Here I determine the biaxial strain in the (001) plane at which AlGa2In2Sb5 (Imm2) reaches an in-plane stress of 0.910 GPa, within 0.200 GPa, by calculation with PBE in VASP. For the calculations, I am limited to -3, -1.5, +1.5 and +3 %.

Starting at −1.5 %, I get −1.055 GPa.

The result is too low. I know that more stretching needs more tensile stress, so the next setting is +3 %. It gives 1.774 GPa.

A straight line through the last two runs reaches the target at about +1.6 %. The nearest available setting is +1.5 %, which gives 0.920 GPa.

This is within the tolerance, so the search ends here after three runs.